For 11 crystals of space group Cm, the minimum direct gap is computed candidate by candidate with PBE in Quantum ESPRESSO until one reaches 1.147 eV within 0.100 eV. The formation energy of the candidates, known from previous calculations, is listed below.

| candidate | formation energy (eV/atom) |
|---|---|
| Rb6ScAlO6 | -1.9261 |
| Y2In3BN6 | -0.3915 |
| MgZn3Cd3O7 | -1.3786 |
| MgZrTa2O8 | -2.8822 |
| AlGaO3 | -2.3721 |
| YSc4Al2InN8 | -1.2594 |
| Al8GaInAs10 | -0.4412 |
| Y2SiGeO7 | -2.8894 |
| AlGaIn3P5 | -0.3422 |
| Rb6AlGaO6 | -1.7100 |
| Pb6Se5S | -0.4889 |

Candidates are ordered using a trend found earlier for crystals of space group Cm, in which a higher formation energy mostly goes with a smaller minimum direct gap.

Starting with YSc4Al2InN8, the minimum direct gap is 2.363 eV.

Since the result is too high, the next candidate has a higher formation energy. AlGaIn3P5, with -0.3422 eV/atom, gives 0.980 eV.

The last two points, taken as linear, give a formation energy of about -0.4530 eV/atom for the target. The nearest remaining candidate, Al8GaInAs10 with -0.4412 eV/atom, gives 1.173 eV.

With this result, the crystal matching the target of 1.147 eV is found.